### On the share of Sb replaced by Bi required for a given density of Sb2TeSe2 (R3m)

The question considered here is which share of Sb replaced by Bi gives Sb2TeSe2 (R3m) a density of 6.09 g/cm³, to within 0.07 g/cm³. It is answered with r2SCAN+D3(BJ) calculations carried out in the unnamed code. The set of settings at which calculations were possible is limited to 0, 25, 50, 75 and 100 %.

The first calculation, at 100 %, gives 7.57 g/cm³. A value that is too high at an extreme setting leaves only one direction open. Accordingly, 75 % was examined next, and it gave 7.20 g/cm³. Since the last step fell short, the next run proceeds further in the same direction, to 50 %. It gives 6.84 g/cm³. The last step moved the value in the right direction but not far enough, so the next calculation goes further, to 25 %. It gives 6.46 g/cm³. A straight line through the preceding two runs meets the target at approximately 1 %. Since 0 % is the nearest setting available, the calculation is made there, giving 6.09 g/cm³. Since this agrees with the target of 6.09 g/cm³ to within the tolerance, the search concludes after five runs.